## Matching a wanted band gap across crystals that contain tantalum

Target: a band gap of 3.55 eV within 0.10 eV, among 9 crystals that contain tantalum. Each candidate is calculated in turn with PBE in Quantum ESPRESSO. Crystal structures relaxed with PBEsol before these calculations. Already known mean atomic mass per candidate:

```
candidate   structure  mean atomic mass (u)
YTaO4            P2_1                    56
Ta2NbC3           P-6                    82
LaTaSn2O6        C2/m                    65
TaCu3As2I2       Cmm2                    97
TaNb2CN2        P-6m2                    68
Ta3VC4         P2_1/m                    80
TaV3            Fm-3m                    83
TaGa3          I4/mmm                    98
Li5TaO5          C2/m                    27
```

The search is guided by earlier results for crystals that contain tantalum: where the mean atomic mass is higher, the band gap is mostly smaller.

First candidate: Ta2NbC3, 0.00 eV. Below the target, so a lower mean atomic mass is tried next. Li5TaO5, at 27 u, gives 3.87 eV. Above the target, so a higher mean atomic mass is tried next. YTaO4, at 56 u, gives 3.18 eV. After three runs, the search stops without a result. Its rule and the values found so far call for a mean atomic mass between 27 u and 56 u, and no candidate left to try lies in that range. The closest value, 3.87 eV, belongs to Li5TaO5.